### Tuning of the mean nearest-neighbour distance of FeCoSi4 (R-3m) by pressure

At which pressure does the mean nearest-neighbour distance of FeCoSi4 (R-3m) come to 2.3251 Å, within 0.0030 Å? This is answered by rev-vdW-DF2 calculations carried out in CP2K. Results can be obtained at 0, 5, 10 and 15 GPa and at no intermediate or additional settings.

Starting at 10 GPa, the result is 2.2858 Å.

It is known that pressure usually brings the atoms closer together. With the current value too low, 0 GPa was therefore chosen next, and 2.3249 Å was obtained.

Since the target is reached within the tolerance, the search is complete.